Search among crystals that contain cobalt for a crystal with the wanted density

This search looks for a crystal with a density of 10.1 g/cm³, within 0.3 g/cm³, among 11 crystals that contain cobalt. Each candidate in turn gets an optB88-vdW calculation in VASP. The table below lists the known mean atomic mass for every candidate.

```
candidate      structure  mean atomic mass (u)
CoW4P             P4/mcc                137.54
Mn3AlCo4           Im-3m                 53.44
Al2CoPt          Heusler                 76.99
Ti2Co3PtIr2         C2/m                106.51
Fe2CoNi           P4/mmm                 57.33
Co2NiSi6           P-3m1                 38.34
HfTa2NbCo6Ge2       P3m1                 94.35
In3CoNi2            Cmmm                 86.80
Al3Co2             P-3m1                 39.76
CoPtSeO              R3m                 87.25
KIn9Co2           P6/mmm                 99.20
```

For crystals that contain cobalt, earlier results indicate that the mean atomic mass and the density mostly rise together. The search therefore picks candidates by their mean atomic mass.

A calculation on Co2NiSi6 opens the search and returns 4.9 g/cm³. Since the value is too low, the next choice is In3CoNi2, with a higher mean atomic mass of 86.80 u. The calculation returns 8.2 g/cm³. A linear estimate from the last two results points to a mean atomic mass near 114.70 u. The closest remaining candidate is Ti2Co3PtIr2, at 106.51 u, and it yields 13.3 g/cm³. A straight line through the last two results puts the target at a mean atomic mass of about 94.14 u. Of the remaining candidates, HfTa2NbCo6Ge2 comes nearest (94.35 u) and gives 11.8 g/cm³. To bring the result down toward the target, we choose a lower mean atomic mass: CoPtSeO with 87.25 u, giving 10.2 g/cm³. With this result, the crystal matches the target, and the search finishes.